This search seeks the strain along [100] under uniaxial stress for which the transverse strain of Ba3Ti2SnO9 (Cmmm) equals 0.290 % within 0.060 %. All runs are PBE calculations in the unnamed code. Only the settings -2.4, -1.2, +1.2 and +2.4 % are available for calculation.

At -2.4 %, the first run yields 0.587 %. The last result was too high. The relevant physical fact is that a crystal that is stretched in one direction usually shrinks across it. Accordingly, +1.2 % was chosen next. This run gave -0.268 %. A linear estimate gives about -1.1 %. The nearest setting that can be used is -1.2 %. It gives 0.285 %. The deviation from 0.290 % is within the tolerance. In total, the search took three runs.